Locating a wanted band gap among crystals that contain indium

This section searches 12 crystals that contain indium for one whose band gap is 1.618 eV, within 0.080 eV. Each candidate is calculated in turn with PBEsol in the unnamed plane-wave code. The candidates are listed below together with their known mean atomic masses.

<table>
<tr><th>candidate</th><th>structure</th><th>mean atomic mass (u)</th></tr>
<tr><td>InAgS2</td><td>I-42d</td><td>71.7</td></tr>
<tr><td>AlGa2InAsP3</td><td>Cm</td><td>56.1</td></tr>
<tr><td>InNi2Cu</td><td>I4/mmm</td><td>73.9</td></tr>
<tr><td>InPd3</td><td>I4/mmm</td><td>108.5</td></tr>
<tr><td>In5BP6</td><td>Cm</td><td>64.2</td></tr>
<tr><td>YInO3</td><td>R32</td><td>50.3</td></tr>
<tr><td>ScInO3</td><td>R-3c</td><td>41.6</td></tr>
<tr><td>GaInAsP</td><td>P-4m2</td><td>72.6</td></tr>
<tr><td>ScInN2</td><td>Fd-3m</td><td>46.9</td></tr>
<tr><td>AlIn3PN3</td><td>P3m1</td><td>55.6</td></tr>
<tr><td>Li3In2</td><td>R-3m</td><td>50.1</td></tr>
<tr><td>GaInSbN</td><td>R3m</td><td>80.1</td></tr>
</table>

Since earlier results for crystals that contain indium show that those with a higher mean atomic mass mostly have a smaller band gap, the mean atomic mass of each candidate offered a guide to where its band gap would lie.

Starting with AlGa2InAsP3, the calculation gives 1.226 eV.

With the value too low, a candidate with a lower mean atomic mass follows. ScInN2, whose mean atomic mass is 46.9 u, gives 1.634 eV.

The crystal therefore meets the condition, and no further candidates need to be checked.